Which biaxial strain in the (0001) plane yields the wanted density in In2SbAs (P3m1)

At what biaxial strain in the (0001) plane does the density of In2SbAs (P3m1) reach 5.20 g/cm³, within 0.01 g/cm³? Calculations with SevenNet-l3i5 in SevenNet answer this. The choice of setting is limited to 0, +1, +2 and +3 %.

At +1 %, the result is 5.30 g/cm³.

So far the result is too high. We know that stretching a crystal usually lowers its density. That points to +3 %, which gives 5.19 g/cm³.

The target is 5.20 g/cm³, and this result lies within the tolerance. We stop here.